**Selecting a crystal by minimum direct gap from sheets that contain hafnium**

I searched 11 sheets that contain hafnium for a minimum direct gap of 1.143 eV within 0.080 eV. The minimum direct gap of each candidate was computed individually with optB88-vdW in CP2K.

The mean nearest-neighbour distance of each candidate is known from earlier calculations and is listed in the following table.

| candidate | form | mean nearest-neighbour distance (Å) |
|---|---|---|
| HfO2 | single layer | 2.092 |
| ZrHfS4 | 3 layers | 2.555 |
| HfNCl | single layer | 2.273 |
| Hf3Te2Se3S | single layer | 2.682 |
| ZrHf2S6 | single layer | 2.551 |
| HfTiS4 | single layer | 2.468 |
| Hf2SnS6 | single layer | 2.532 |
| Zr2HfTiSe8 | single layer | 2.644 |
| HfSe2 | 2 layers | 2.681 |
| ZrHfSe2S2 | 2 layers | 2.598 |
| HfPtSe2S2 | 2 layers | 2.496 |

Earlier results show a tendency among sheets that contain hafnium: a larger mean nearest-neighbour distance mostly goes with a smaller minimum direct gap. This served as a guide for the choice.

1. A first calculation for ZrHfSe2S2 gave 0.717 eV.
2. As the result was below the target, the next candidate needed a smaller mean nearest-neighbour distance. ZrHf2S6, with 2.551 Å, gave 1.753 eV.
3. A straight line through the last two results put the target at a mean nearest-neighbour distance of about 2.579 Å. Of the remaining candidates, ZrHfS4 came nearest (2.555 Å) and gave 1.105 eV.

With this result inside the tolerance, this crystal is the one sought, found after three runs.